### Screening crystals that contain lanthanum for a crystal with a given formation energy

This section identifies a crystal among 10 crystals that contain lanthanum whose formation energy equals −2.7826 eV/atom within 0.0900 eV/atom. Each candidate is calculated in turn with PBEsol in VASP. For each candidate, the mean nearest-neighbour distance is known from earlier calculations, as the following table shows.

| candidate | structure | mean nearest-neighbour distance (Å) |
|---|---|---|
| NaLi2LaP2 | P-3m1 | 2.6651 |
| LaYAl2O6 | R32 | 1.9829 |
| LaYCl6 | P-6 | 2.8340 |
| CsLaS2 | R-3m | 3.0413 |
| Ba2LaCu2BiO7 | Pmm2 | 2.2008 |
| LaAlO3 | P-6m2 | 2.0856 |
| La2Zn6GeSn2 | Amm2 | 2.6722 |
| LaFe2BiO6 | R-3 | 2.0090 |
| LaAu2 | Imma | 2.8984 |
| KLaTi2O6 | I-42m | 2.0794 |

Earlier results for crystals that contain lanthanum show that those with a larger mean nearest-neighbour distance mostly have a higher formation energy, and this guides the choice of candidates. The first candidate is LaYCl6, whose formation energy comes out at −2.4127 eV/atom. Since the result is too high, the next candidate has a smaller mean nearest-neighbour distance. La2Zn6GeSn2 (2.6722 Å) gives −0.4042 eV/atom. Contrary to the rule of thumb, La2Zn6GeSn2 takes the value further from the target. The mean nearest-neighbour distance evidently does not decide the outcome alone, and the search goes on. To bring the value down, we move to LaYAl2O6, which has a smaller mean nearest-neighbour distance (1.9829 Å). Its result is −3.4348 eV/atom. From a straight line through the two most recent results, the target corresponds to a mean nearest-neighbour distance of about 2.1312 Å. The closest remaining crystal is LaAlO3 (2.0856 Å), with a result of −2.7898 eV/atom. This crystal is therefore the one we look for, and the search ends.